We looked for the thickness of a film with (111) faces at which the density of states near the Fermi level of NbCo3 (Cu3Au type) comes to 1.43 states/eV per atom, give or take 0.02 states/eV per atom. All runs were done with PBEsol in GPAW 26.7.0. The available runs cover 6.2, 8.3, 10.3 and 12.4 Å, and nothing in between or beyond.

The search begins at 6.2 Å, with a result of 1.77 states/eV per atom. An extreme setting was tried first. The value there is too high. Only one direction is left open. Setting 10.3 Å is run next. It yields 1.42 states/eV per atom. Done: 10.3 Å gives 1.42 states/eV per atom, which meets the target of 1.43 states/eV per atom. In all, the search needed two runs.